**Identifying a crystal among crystals of space group P2_1/m that contain sulfur with a required density**

The aim is to find, among 11 crystals of space group P2_1/m that contain sulfur, a crystal whose density is 4.123 g/cm³ to within 0.200 g/cm³. Candidates are calculated one after another using PBEsol in GPAW. Known values of mean atomic mass for the candidates are listed in the following table.

\begin{tabular}{lr}
\hline
candidate & mean atomic mass (u) \\
\hline
AgBi2S3Cl & 93.9 \\
SnPbTeS & 121.4 \\
GaBiS3 & 75.0 \\
Al6S7 & 29.7 \\
Cs2HfS3 & 90.1 \\
AgSbSeS & 85.2 \\
Sn2SeS & 87.1 \\
BaSeS3 & 62.5 \\
AgAsSeS & 73.5 \\
AgBiSeS & 107.0 \\
BaCSNCl & 46.2 \\
\hline
\end{tabular}

Among crystals of space group P2_1/m that contain sulfur, a higher mean atomic mass has in earlier results mostly gone together with a higher density. The search makes use of this tendency.

For the first candidate, Cs2HfS3, the density comes out as 5.248 g/cm³.

The last value being too high, AgAsSeS follows, with a lower mean atomic mass of 73.5 u. It returns 6.304 g/cm³.

The result for AgAsSeS moved away from the target, contrary to the rule of thumb, so mean atomic mass is not all that matters. The search continues. Since the value exceeds the target, the next candidate has a lower mean atomic mass. This is BaCSNCl (46.2 u), which yields 3.385 g/cm³.

On a linear estimate from the last two results, a mean atomic mass of roughly 53.1 u is required. The nearest remaining candidate is BaSeS3, at 62.5 u, which yields 4.010 g/cm³.

This crystal therefore meets the requirement, and the search concludes after four runs.